### Finding the share of F replaced by H that gives KF (rock salt) the right bulk modulus

This search looks for the share of F replaced by H that brings the bulk modulus of KF (rock salt) to 20.3 GPa, to within 0.9 GPa, using PBEsol in VASP 6.6.1. Because runs can only be performed at 0, 25, 50, 75 and 100 %, the question comes down to choosing among these settings.

Starting at 100 %, the calculation returns 14.8 GPa. Since the opening run was already at an extreme setting and fell short, the search could only move in one direction from there. It turned next to 50 %, which yields 23.0 GPa. A straight line through the last two runs reaches the target at about 66 %. The nearest available setting is 75 %, which gives 18.6 GPa. In the end no setting hits the mark. The neighbouring settings 50 % and 75 % give results that bracket the target of 20.3 GPa, yet neither falls within the tolerance. The closer of the two is 75 %, at 18.6 GPa, and a straight line between the two results would reach the target at roughly 65 %.